### Finding the biaxial strain in the (11-20) plane that gives ZnHgS2 (P3m1) a wanted volume per atom

At which biaxial strain in the (11-20) plane does the volume per atom of ZnHgS2 (P3m1) reach 21.96 Å³, within 0.03 Å³? We answer this with LDA calculations in VASP. The choice is limited to 0, +1, +2 and +3 %, the only settings at which runs can be made.

At 0 %, the first result is 21.59 Å³. The current value is too low. Since stretching a crystal usually gives it more volume, we choose +2 %, and the result is 21.98 Å³. This is within the tolerance, so the search stops here.